Here I determine, with PBEsol calculations in Quantum ESPRESSO 7.5, the biaxial strain in the (11-20) plane at which SiC (R3m) has a density of 3.394 g/cm³ within 0.020 g/cm³. I can give results for -3, -1.5, 0, +1.5 and +3 % only, since these are the settings at which runs are possible.

I start at 0 %, which gives 3.223 g/cm³. The last result was too low. Since stretching a crystal usually lowers its density, the target lies toward -1.5 %, and that run gave 3.302 g/cm³. A linear estimate from the last two runs puts the target near -3.2 %, so I run at -3 %, the closest available setting. It gives 3.381 g/cm³. This falls within the tolerance, so I ended the search.